Search over strain along [0001] under uniaxial stress for a chosen Fermi velocity in CoCuAg2 (R3m)

The Fermi velocity of CoCuAg2 (R3m) is to be brought to 4.04 ×10⁵ m/s (tolerance 0.01 ×10⁵ m/s) by varying the strain along [0001] under uniaxial stress. Each run uses PBE in FLEUR MaX-R8.1. Available settings for the runs: -3, -2, -1 and 0 %. No other values can be run.

Starting at 0 %, the result is 4.18 ×10⁵ m/s. The starting setting was the end of the available range, and its value was too high. The search can move in one direction only. Next: −2 %, giving 4.09 ×10⁵ m/s. From a linear estimate through the last two points, the target lies at about −3.1 %. The nearest setting available is −3 %, which gives 4.04 ×10⁵ m/s. That meets the target 4.04 ×10⁵ m/s within tolerance. Search stopped after three runs.